Tuning the lattice parameter c of AlB3AsN3 (P3m1) by pressure

Calculations with GFN1-xTB, performed in tblite 0.8.0, are used to determine the pressure at which AlB3AsN3 (P3m1) attains a lattice parameter c of 14.618 Å, within 0.060 Å. Runs are restricted to the settings 0, 1, 2 and 4 GPa.

The first run, at 4 GPa, gives 13.391 Å.

At this stage the result was too low. It is known that pressure usually shortens the lattice parameters. Accordingly, the search moved to 2 GPa, where the calculated value was 13.808 Å.

The direction was correct, though the step was too small. At 0 GPa, further along, the result is 14.639 Å.

This satisfies the tolerance. In total the search comprised three runs.

The runs described above are listed in the following table in the order in which they were carried out.

```
pressure (GPa)   c (Å)
4               13.391
2               13.808
0               14.639
```